Which of 10 crystals of space group I-4m2 has a minimum direct gap of 1.7 eV, within 0.1 eV? Each candidate is calculated in turn. The calculations use SCAN in GPAW. The geometries were not relaxed in these runs. They had been relaxed with PBEsol before.

The table below gives the known mean atomic mass of each candidate.

```json
[
  {"candidate": "Zn2CdS3", "mean atomic mass (u)": 56.6},
  {"candidate": "Be2CdS3", "mean atomic mass (u)": 37.8},
  {"candidate": "Ga2InP3", "mean atomic mass (u)": 57.9},
  {"candidate": "ZrHfSi2O8", "mean atomic mass (u)": 37.8},
  {"candidate": "Al3AsP2", "mean atomic mass (u)": 36.3},
  {"candidate": "MgZn2Te3", "mean atomic mass (u)": 89.6},
  {"candidate": "ZrHfGe2O8", "mean atomic mass (u)": 45.2},
  {"candidate": "ZrHfTi2O8", "mean atomic mass (u)": 41.1},
  {"candidate": "AlIn2P3", "mean atomic mass (u)": 58.3},
  {"candidate": "In2BP3", "mean atomic mass (u)": 55.6}
]
```

Among crystals of space group I-4m2, a higher mean atomic mass mostly goes with a smaller minimum direct gap. Earlier results show this. The choice of candidate follows from it. The opening candidate is Zn2CdS3, with a result of 2.1 eV. The result is above the target. So a crystal with a higher mean atomic mass comes next: AlIn2P3, at 58.3 u. It yields 1.8 eV. That is the crystal looked for. No further candidates are needed.